Finding the pressure that gives GaIn5As3N3 (P3m1) a target lattice parameter a

The goal is a lattice parameter a of 3.5189 Å, within 0.0100 Å, for GaIn5As3N3 (P3m1), and the setting we vary is the pressure. All runs use MACE-MPA-0 in MACE. The calculations can only be carried out at 0, 5, 10 and 20 GPa, so the answer has to come from among these settings.

Starting from 0 GPa, the result is 3.5404 Å.

Our current value is too high. Physics points the way here: pressure usually shortens the lattice parameters. Following that, we moved to 5 GPa and obtained 3.4914 Å.

No available setting gives a result within the tolerance. The target, 3.5189 Å, falls between what 0 GPa and 5 GPa produce, and these two are neighbours in the range. Of them, 0 GPa comes closest at 3.5404 Å. Interpolating linearly between the two results puts the target at roughly 2.2 GPa.